AlAs (zinc blende): the strain along [001] under uniaxial stress that gives a uniaxial stress of 0.63 GPa within 0.10 GPa is sought. Each run uses revPBE in ABINIT. We can compute at -1.6, -0.8, +0.8 and +1.6 %, and at no setting in between.

Starting at -1.6 %: -1.13 GPa. Current result: too low. Because more stretching needs more tensile stress, -0.8 % is the setting to try next. The run gives -0.58 GPa. A straight line through the last two runs reaches the target near +0.96 %. Nearest available setting +0.8 % gives 0.59 GPa. Close enough to the target of 0.63 GPa. Search finished.